At which biaxial strain in the (0001) plane does the mean nearest-neighbour distance of SiC (R3m) come to 1.8491 Å, within 0.0020 Å? I tried to answer this with Tersoff calculations in LAMMPS. The settings available to me were limited to -3, -1.5, 0, +1.5 and +3 %.

I began with 0 %, which gives 1.8876 Å.

So far the value was too high. It is well established that stretching a crystal usually moves its atoms apart, so the next setting to try was −3 %, and it gave 1.8480 Å.

This is within the tolerance, so the search is over.